# A wanted electron affinity among single layers

Goal: an electron affinity of 4.381 eV, with a tolerance of 0.080 eV. Candidates: 11 single layers. Method: PBEsol in ABINIT, one crystal per run. All crystals were relaxed with PBE first.

Earlier calculations give the band gap of each candidate:

```
candidate  band gap (eV)
AlN                 2.93
PtS2                1.71
CuBr                1.51
InS                 1.59
InTe                1.28
AgPb4ClO4           2.87
InSe                1.34
Bi2Te3              1.01
InI                 2.07
VTe2                0.20
GaN                 2.16
```

Earlier results for single layers show that a larger band gap mostly goes with a smaller electron affinity. This guides the choice. A first run on CuBr returns an electron affinity of 3.755 eV. The last result is below the target, so the search moves to a smaller band gap. InTe, with 1.28 eV, gives 4.168 eV. Linear estimate from the last two results: a band gap near 1.16 eV. Of the remaining candidates, Bi2Te3, at 1.01 eV, comes nearest. Result: 4.334 eV. Done in three runs: this crystal is the one that was looked for.